### Finding the pressure that gives In4AsN3 (Pmm2) a chosen lattice parameter c

Our task concerns In4AsN3 (Pmm2). We look for the pressure at which its lattice parameter c is 5.09 Å, within 0.02 Å. The calculations use PBEsol and run in VASP. Only the following settings can be chosen for a run: 0, 5, 10 and 20 GPa.

At 0 GPa, the first calculation yields 5.24 Å.

The current value is too high. Here the physics helps, since pressure usually shortens the lattice parameters. The next setting is therefore 10 GPa. It gives 5.09 Å.

This value lies within the tolerance. The search ends after two runs.